The task in this exercise is to find the isotropic strain that brings the width of the top valence band of Se (P3_121) to 1.03 eV, to within 0.03 eV, using PBE as implemented in the unnamed code. Calculations are available only at the following settings: -1.55, -0.33, 0, +2.86 and +4.95 %.

To start, we try 0 %, which gives 1.28 eV. This is too high. With one point we cannot tell which way to go, so a second run is made at -0.33 %. It gives 1.32 eV. The linear estimate from the last two runs is about +2.06 %. Taking the nearest setting, +2.86 %, we find 1.03 eV. This is within the tolerance, so the search ends.